The search covers 12 crystals of space group I-4, with a target volume per atom of 11.320 Å³ and a tolerance of 0.700 Å³. The volume per atom of one candidate at a time is calculated with SevenNet-l3i5 in SevenNet 0.13.0.

Known values of mean atomic mass for all candidates are given below.

| candidate | mean atomic mass (u) |
|---|---|
| GaCuHg2S4 | 83 |
| BaSrZrSnO6 | 53 |
| AlInCu2Te4 | 97 |
| ZnAg2SiS4 | 55 |
| YNbSi2O8 | 30 |
| Cu2HgSnSe4 | 95 |
| AlGaCu2S4 | 44 |
| Mg4NbInO8 | 31 |
| ZnAl2S4 | 35 |
| Sc2CdO4 | 38 |
| AlInCdTe4 | 109 |
| LiLaZrHfO6 | 51 |

As a guide, earlier data on crystals of space group I-4 show that the volume per atom is mostly larger for those whose mean atomic mass is higher.

1. The first candidate is YNbSi2O8, with a calculated volume per atom of 10.273 Å³.
2. Too low. Moving to a higher mean atomic mass, the next candidate is ZnAl2S4 (35 u), with a result of 21.346 Å³.
3. Linear estimation from the last two results places the target near a mean atomic mass of 30 u. The closest remaining candidate is Mg4NbInO8, at 31 u, which gives 14.169 Å³.

The search ends without a match. From the results so far and the rule that guided the search, the wanted crystal should have a mean atomic mass between 30 u and 31 u, but none of the untried candidates lies in that interval. The closest result was that of YNbSi2O8, at 10.273 Å³.